A value of the strain along [001] under uniaxial stress is looked for at which the minimum direct gap of AlIn5P6 (Cm) lies within 0.01 eV of 1.01 eV. The calculations are done in GPAW with RPBE. The crystal structures used here had been relaxed beforehand with a different method, r2SCAN. For this question, the settings at which runs can be carried out are -1.5, 0, +1.5 and +3 %, and no others.

The search is started at 0 %, where 1.07 eV is obtained. The result is too high, but with only one run it is not known which way the setting should be changed. A second run is therefore made at +3 %, and 0.94 eV is obtained.

A linear estimate from the last two runs puts the target at about +1.4 %. Since the nearest setting that can be used is +1.5 %, the next run is made there. It gives 1.01 eV. The required accuracy has been reached, and the search is finished with three runs.

In the following table, the runs are shown in the sequence in which they were made.

```
strain (%)  minimum direct gap (eV)
0                              1.07
3                              0.94
1.5                            1.01
```